For Li2AlRh (F-43m) we ask which strain along [110] under uniaxial stress gives a Fermi velocity of 8.21 ×10⁵ m/s within 0.01 ×10⁵ m/s. The answer comes from a series of r2SCAN calculations carried out in VASP 6.6.1. Our choice is restricted to 0, +1.2, +2.4 and +3.6 %, because these are the only settings at which a run can be done.

The first run, at 0 %, gives 8.29 ×10⁵ m/s.

The first run used a setting at one end of the range, and its value came out too high. That leaves only settings on one side, so the next run uses +2.4 %, which gives 8.11 ×10⁵ m/s.

Fitting a straight line through the last two results gives about +1.1 %. The next run is at +1.2 %, as close as we can get, and it gives 8.22 ×10⁵ m/s.

With this, we are within the tolerance of the target, and no further runs are needed.